**On the choice of biaxial strain in the (0001) plane that gives SiC (wurtzite) a desired volume per atom**

We ask what biaxial strain in the (0001) plane brings the volume per atom of SiC (wurtzite) to 10.254 Å³, allowing a deviation of 0.030 Å³. The answer is sought through calculations with r2SCAN+D4 in VASP 6.6.1. Only the settings 0, +1, +2 and +3 % are open to calculation, which means that the value in question has to be located within this fixed set.

Starting at +1 %, one obtains 10.445 Å³. It is known that stretching a crystal usually gives it more volume. With the current value too high, this fixes the side on which the search must continue, and the run with 0 % returned 10.255 Å³. The value is within the tolerance, so the search stops at this point.